The target is a volume per atom of 11.242 Å³ (within 0.050 Å³) for KLaTi2O6 (P4/mmm). Calculations with LDA in VASP 6.6.1 locate the required biaxial strain in the (100) plane. We considered exclusively the values -3, -1.5, 0, +1.5 and +3 %.

At 0 %, the initial calculation yields 11.493 Å³. Because stretching a crystal usually gives it more volume, a result that is too high points to -3 % as the next setting. This run gives 11.036 Å³.

Next comes -1.5 %, the setting closest to the linear estimate of about -1.6 %. It gives 11.263 Å³. The result agrees with the target of 11.242 Å³ within the tolerance, and the search is complete.